## Finding a crystal with a set shear modulus among crystals that contain sodium

Which of 14 crystals that contain sodium reaches a shear modulus of 54 GPa? A deviation of up to 4 GPa is accepted. The candidates are calculated one after the other, using PBE in CP2K 2026.2. The formation energy of each candidate is known from earlier calculations. The values are listed below.

| candidate | structure | formation energy (eV/atom) |
|---|---|---|
| NaLiTaNbO6 | R3 | -2.6206 |
| NaLaTi2O6 | P4/mmm | -3.0261 |
| NaSbS2 | R-3m | -0.6517 |
| CsNaCl2 | R-3m | -1.8910 |
| NaLiTa2O6 | R3 | -2.7416 |
| Na3AuO | Pm-3m | -0.8233 |
| Na2TaNbO6 | P4/m | -2.6015 |
| NaCl | rock salt | -1.8973 |
| Na4NbSbAs4 | I222 | -0.3287 |
| NaSnSb | P4/nmm | -0.1240 |
| NaScF4 | R-3m | -3.5100 |
| Na3LiH4 | Pm-3m | -0.2092 |
| KNaTa2O6 | P4/mmm | -2.7296 |
| CsNaPb2F6 | R3 | -2.4773 |

For crystals that contain sodium, earlier results link the formation energy to the shear modulus. A higher formation energy mostly means a lower shear modulus. Candidates are chosen accordingly.

The first candidate is NaSbS2. Its shear modulus comes out as 27 GPa.

The result falls short. The search moves to a lower formation energy. The candidate is NaCl, at -1.8973 eV/atom. The result is 15 GPa.

With NaCl, the value moved the wrong way. So the formation energy alone does not decide the outcome. Since the value is too low, NaLaTi2O6 follows. Its formation energy of -3.0261 eV/atom is lower. The calculation gives 96 GPa.

By a straight line through the last two points, the target needs a formation energy of about -2.4408 eV/atom. Of the remaining crystals, CsNaPb2F6 is closest with -2.4773 eV/atom. It yields 11 GPa.

A linear estimate from the last two results gives a formation energy of about -2.7549 eV/atom. The closest remaining candidate is NaLiTa2O6, with -2.7416 eV/atom. Its result is 75 GPa.

The last two results define a straight line. It reaches the target near a formation energy of -2.6549 eV/atom. NaLiTaNbO6 is the nearest candidate left, at -2.6206 eV/atom. It gives 52 GPa.

The condition is fulfilled by this crystal. No further candidates are examined.